The aim is to find, among 14 crystals of three elements, one whose bulk modulus equals 211.4 GPa within 10.0 GPa. Candidates are calculated one at a time with LDA, using VASP. Earlier calculations give the volume per atom for every candidate, as listed in the following table.

```
candidate,structure,volume per atom (Å³)
TiV2B6,R-3m,7.7
ZnSiN2,R3m,10.2
ZrSnO3,cubic perovskite,13.8
VWO4,Cmmm,10.1
TaMoC2,P-6m2,10.6
Cs2PdC2,P-3m1,27.0
ScInN2,C2/m,11.6
Hg2TeSe,P3m1,30.9
TaNbN2,Imm2,10.5
ZnCdO2,P3m1,13.4
ZrHfN2,P4/mmm,11.4
TiNbMo2,Heusler,15.5
Al2SbAs,P3m1,25.5
Na5Li3Te4,P-43m,27.1
```

The choice of candidates follows a trend from earlier results for crystals of three elements: a larger volume per atom mostly comes with a lower bulk modulus.

1. We start with Cs2PdC2, which gives 38.3 GPa.
2. Since the result falls short of the target, the next candidate has a smaller volume per atom. This is TiNbMo2 (15.5 Å³), which gives 219.4 GPa.

This crystal meets the target, and no further candidates are examined.